One candidate at a time, LDA calculations in CP2K give the electron affinity of 12 films with (010) faces until one reaches 4.44 eV, within 0.04 eV. These calculations used structures already relaxed with PBEsol.

For each candidate, earlier calculations have already given the band gap:

| candidate | crystal structure | film | band gap (eV) |
|---|---|---|---|
| Si4GeSn(010) | Imm2 | 6.0 Å, H-capped | 1.120 |
| Ga4InAs2P3(010) | Cm | 4.0 Å | 1.630 |
| GaAlAs2(010) | Cm | 10.1 Å | 0.734 |
| Ga10Hg5Te4Se6(010) | – | 9 Å, Te at the surface | 0.448 |
| Si4GeC(010) | Cm | 3.6 Å | 0.831 |
| CsInTe3(010) | P2_1/c | 19.9 Å | 0.951 |
| Mg2ZnO3(010) | Immm | 6.3 Å | 2.326 |
| AlBN2(010) | Pmc2_1 | 15.0 Å | 2.071 |
| Ga2HgSe2(010) | – | 9 Å, Se at the surface | 0.717 |
| Cd2SnO4(010) | Pbam | 5.0 Å | 0.846 |
| CaZrS3(010) | Pnma | 7.4 Å | 1.309 |
| Ge5Te4S(010) | Cm | 8.2 Å | 0.651 |

In earlier results on films with (010) faces, band gaps and electron affinities mostly move in opposite directions: a larger band gap, a smaller electron affinity. That guides the choice.

AlBN2(010) comes first, with an electron affinity of 3.37 eV. To bring the value up, the next candidate has a smaller band gap: Si4GeSn(010) (1.120 eV). It returns 3.43 eV. Too low. A crystal with a smaller band gap comes next: Ga10Hg5Te4Se6(010), at 0.448 eV. It gives 4.42 eV. With this result, the crystal sought is identified.